## Worked example: which of the crystals that contain niobium has the wanted density

There are 10 candidates, all of them crystals that contain niobium. We want one with a density of 7.99 g/cm³, accurate to 0.20 g/cm³. The calculations use PBE, run in VASP.

For all candidates, the mean atomic mass is known in advance. The values are as follows.

| candidate | structure | mean atomic mass (u) |
|---|---|---|
| NaLiNb2O6 | Cmmm | 31.17 |
| NbW2 | Fmmm | 153.53 |
| TaNbNi6 | Pmm2 | 78.25 |
| Zr2HfNbO8 | I-42m | 48.49 |
| TiNb2N3 | P-3m1 | 45.95 |
| NbVN2 | P-6m2 | 42.97 |
| Ba2ScNbO6 | Pmm2 | 50.85 |
| Ta2Nb2CN3 | P-6m2 | 75.22 |
| TiTa2NbSi8 | Pmm2 | 60.61 |
| Nb2IrRuO8 | Cmmm | 50.59 |

Earlier results for crystals that contain niobium show a trend. Those with a higher mean atomic mass mostly have a higher density. We use this to guide the choice. The first candidate is Ba2ScNbO6. Its density comes out as 5.80 g/cm³. The result falls short of the target. The next candidate should have a higher mean atomic mass. We take Ta2Nb2CN3, whose mean atomic mass is 75.22 u, and obtain 11.26 g/cm³. A straight line through the last two results puts the target at a mean atomic mass of about 60.62 u. Of the remaining crystals, TiTa2NbSi8 comes nearest, with 60.61 u. It gives 6.74 g/cm³. Consider the range that the search rule and the earlier results allow. The wanted mean atomic mass lies between 60.61 u and 75.22 u. We check the untried candidates against this range. None of them falls inside it. The best result remains 6.74 g/cm³, obtained for TiTa2NbSi8.